The target was a shear modulus of 99.9 GPa, within 4.0 GPa, and the candidates were 13 crystals that contain barium. I calculated them one at a time with LDA in VASP. Earlier calculations had given the volume per atom for every candidate, listed below.

| candidate | volume per atom (Å³) |
|---|---|
| Ba2TaFeO6 (P4/mmm) | 12.693 |
| Ba2TiSnO6 (Fm-3m) | 13.037 |
| BaSrZrSnO6 (F-43m) | 13.750 |
| BaClF (P4/nmm) | 21.925 |
| BaCl2 (fluorite) | 30.658 |
| BaGaO2F (P4/mmm) | 12.352 |
| BaCaCl2F2 (P4mm) | 18.718 |
| BaLi5 (P6/mmm) | 26.639 |
| BaCa2Bi2 (P-3m1) | 38.090 |
| BaVO3 (cubic perovskite) | 11.553 |
| Ba2ZrTiO6 (Fm-3m) | 13.306 |
| BaCaLi2H6 (Fm-3m) | 10.404 |
| CsBa2PCl2 (P-6m2) | 34.131 |

Among crystals that contain barium, earlier results showed volume per atom and shear modulus mostly moving in opposite directions: a larger volume per atom usually meant a lower shear modulus. This guided the choice.

My first pick was Ba2TiSnO6, with a result of 110.4 GPa. Too high, so I moved to a larger volume per atom and tried BaSrZrSnO6, whose volume per atom is 13.750 Å³. The result was 98.5 GPa. Since that was close enough to 99.9 GPa, this crystal was the one sought.